This memo tracks a search on Ti8C5 (R-3m). The biaxial strain in the (0001) plane is varied until the volume per atom is 12.003 Å³ within 0.030 Å³. All runs use PBE in GPAW 26.7.0. Results can be obtained only for -3.6, -2.4, -1.2 and 0 %.

At 0 %, the first calculation gives 12.425 Å³. The last result was too high. The next step follows because stretching a crystal usually gives it more volume. It is -2.4 %, which gives 11.993 Å³. The result is close enough to 12.003 Å³. The search ends here, after two runs. An exact 12.003 Å³ would fall near -2.34 %, interpolated between runs.